Which of 16 films that contain nickel has a density of states near the Fermi level of 1.168 states/eV per atom, within 0.060 states/eV per atom? The density of states near the Fermi level is calculated for one candidate at a time, with PBE in Quantum ESPRESSO 7.5.

Listed below, for each candidate, is the mean nearest-neighbour distance as obtained in earlier calculations.

| candidate | crystal structure | film | mean nearest-neighbour distance (Å) |
|---|---|---|---|
| Ni2Pt(010) | P2_1/m | 5.3 Å | 2.460 |
| Fe4Ni(010) | Fmmm | 6.0 Å | 2.450 |
| Ni4ReMo(100) | C2/m | 3.8 Å | 2.529 |
| Ni2SiGe(010) | P2_1/m | 6.9 Å | 2.287 |
| NiTe2(10-10) | CdI2 type | 10.0 Å | 2.551 |
| LaNi2P2(100) | I4/mmm | 4.0 Å | 2.349 |
| TiNiSiGe(100) | Pmn2_1 | 7.7 Å | 2.432 |
| Al2NiPt(100) | Pmn2_1 | 8.3 Å | 2.493 |
| MnAlNi(11-20) | P6_3/mmc | 4.1 Å | 2.502 |
| Mg3Ni2O5(0001) | – | 11 Å, Ni at the surface | 2.034 |
| Al2NiCuAg(001) | – | 9 Å, Ni at the surface | 2.422 |
| Fe3Ni2(001) | Immm | 6.7 Å | 2.440 |
| FeNi(10-10) | R-3m | 5.8 Å | 2.450 |
| MnNi2Ge(110) | Heusler | 6.2 Å | 2.461 |
| V3Ni2Pt4(001) | – | 13 Å, Ni at the surface | 2.611 |
| InNi2Bi(100) | Pmn2_1 | 4.1 Å | 2.542 |

Earlier results for films that contain nickel show that those with a larger mean nearest-neighbour distance mostly have a higher density of states near the Fermi level. This was used to guide the choice of candidates. First, InNi2Bi(100) is calculated, giving a density of states near the Fermi level of 0.806 states/eV per atom. With the result too low, V3Ni2Pt4(001) is taken next, as its mean nearest-neighbour distance of 2.611 Å is larger. It gives 1.199 states/eV per atom. The target of 1.168 states/eV per atom is matched within the tolerance by this crystal, and the search was closed after two runs.